# Finding the strain along [001] under uniaxial stress that gives HfTiO4 (I4_1md) a chosen density

The density of HfTiO4 (I4_1md) should come to 6.890 g/cm³, within 0.004 g/cm³. The question is which strain along [001] under uniaxial stress achieves this. Runs with PET-OMat-S+D3(BJ) in UPET are used to find out. The search is limited to 0, +1.2, +2.4 and +3.6 %. Runs cannot be made at any other setting.

The opening run uses 0 %. It yields 6.976 g/cm³.

So far the result is too high. Since stretching a crystal usually lowers its density, the search moves to +1.2 %. That run gives 6.947 g/cm³.

A linear estimate from the last two runs points to about +3.6 %. The closest setting that can be used is +3.6 %. The result there is 6.890 g/cm³.

This lies within the tolerance. The search took three runs.